### Finding the share of In replaced by Y at which In2O3 (R-3c) attains a chosen density

This section concerns the share of In replaced by Y needed for the density of In2O3 (R-3c) to reach 6.15 g/cm³, within a tolerance of 0.10 g/cm³. I ran r2SCAN calculations in the unnamed code at successive settings. Calculations can be carried out only at the following settings: 0, 25, 50, 75 and 100 %.

The first run, at 25 %, gave 6.66 g/cm³. The result is too high, but one point cannot show the direction of change, so I added a run at 0 %. This gave 7.23 g/cm³.

The last two runs, joined by a straight line, point to about 47 %. At 50 %, the closest available setting, I obtained 6.15 g/cm³. This is close enough to 6.15 g/cm³ to fall within the tolerance, so no further runs were needed.

The complete sequence of runs described above is listed in the following table.

| share replaced (%) | density (g/cm³) |
|---|---|
| 25 | 6.66 |
| 0 | 7.23 |
| 50 | 6.15 |